To determine the biaxial strain in the (0001) plane that gives SrSb2O6 (P-31m) an electronic permittivity of 3.457 (within 0.005), I performed calculations with PBE in VASP. Calculations are available only at the following settings: -3.6, -2.4, -1.2 and 0 %.

A first calculation at -3.6 % yields 3.350. I began at one end of the range of settings, and the result there was too low. All remaining candidates lie on the opposite side, so the second run uses -1.2 %. It gives 3.413. Drawing a straight line through the two most recent points, I expect the target at about +0.5 %. The nearest setting I can use is 0 %, giving 3.459. That is close enough to 3.457, and the search is complete.

Every run mentioned above is listed in the next table, in the sequence in which I carried them out.

| strain (%) | electronic relative permittivity |
|---|---|
| -3.6 | 3.350 |
| -1.2 | 3.413 |
| 0 | 3.459 |